We have 10 films with (100) faces and want one with an electron affinity of 4.387 eV, allowing 0.080 eV. Calculations with HSE06@PBE in GPAW are made for one candidate at a time. The atomic positions and cell shapes come from an earlier relaxation with PBEsol.

Earlier calculations give the following values of band gap for the candidates.

| candidate | crystal structure | film | band gap (eV) |
|---|---|---|---|
| AlGaAg2As2I2(100) | C2 | 6.1 Å | 1.8 |
| SrBrF(100) | P4/nmm | 10.5 Å | 5.3 |
| YNbO4(100) | P2_1 | 5.1 Å | 4.5 |
| TaAlO4(100) | C2/m | 17.4 Å | 5.7 |
| GeO2(100) | P4_12_12 | 7.4 Å | 4.6 |
| Si3Ge(100) | C2/m | 19.0 Å, H-capped | 1.4 |
| SiO2(100) | rutile | 14.7 Å | 6.7 |
| Nb2SeCO2(100) | P2_1 | 10.9 Å | 1.6 |
| Zn2GeSn2O8(100) | C2/m | 15.6 Å | 3.4 |
| Al2Ga2In2Sb3As3(100) | – | 8 Å, Sb at the surface | 0.9 |

Among films with (100) faces, a larger band gap has mostly gone together with a smaller electron affinity in earlier results, and this guides our choice.

The first candidate is Nb2SeCO2(100), and its electron affinity comes out as 5.233 eV.

Since we are above the target, we choose a crystal with a larger band gap. Zn2GeSn2O8(100), at 3.4 eV, gives 5.192 eV.

The result is above the target. We therefore try GeO2(100), with a larger band gap of 4.6 eV, and obtain 4.335 eV.

This value is within the tolerance, so this crystal is the one we wanted.